# Searching crystals of four elements for a given minimum direct gap

Out of 12 crystals of four elements, we want the one with a minimum direct gap of 0.43 eV, give or take 0.06 eV. Each candidate gets its own LDA run in GPAW 26.7.0. Structures first, then these numbers. The structures were relaxed with rev-vdW-DF2. For each candidate we already know the mean atomic mass. Here it is:

| candidate | mean atomic mass (u) |
|---|---|
| AgBiTeCl2 (Cmcm) | 103 |
| WMo3Te6Se2 (Cm) | 116 |
| Y2GeSb2Te7 (P3m1) | 116 |
| SrPbPI (R3m) | 113 |
| HgWSO6 (P-42_1m) | 57 |
| HgSbI2N (Amm2) | 118 |
| GaInBr2Cl2 (C2/m) | 69 |
| Ge2Bi3SbTe8 (Pm) | 137 |
| SnBi2Sb2Te7 (P3m1) | 139 |
| AlB3P2N2 (Cm) | 19 |
| TaSn2BiO6 (Pmm2) | 72 |
| MgHf2GeO6 (R3) | 55 |

Earlier results on crystals of four elements tell us something. Mean atomic masses and minimum direct gaps mostly move in opposite directions there. A higher mean atomic mass points to a smaller minimum direct gap. That guides the search. For TaSn2BiO6, the minimum direct gap is 1.62 eV. That's our starting point. Too high. So next we want a higher mean atomic mass. That's Ge2Bi3SbTe8, at 137 u. It gives 0.39 eV. Good. This is the crystal we wanted.